## K2SnBr6 (P4/mnc): in-plane stress as controlled by biaxial strain in the (001) plane

Target: an in-plane stress of -0.21 GPa ± 0.04 GPa for K2SnBr6 (P4/mnc). The setting varied is biaxial strain in the (001) plane, and each run is a PBE+D3 calculation in CP2K. The available settings are limited to -2.4, -1.2, +1.2 and +2.4 %.

Starting at -2.4 %, the value obtained is -0.49 GPa. It is known that more stretching needs more tensile stress. As the value at this point was too low, -1.2 % was chosen next and returned -0.22 GPa. The value is accepted, being within the tolerance, and the search ends.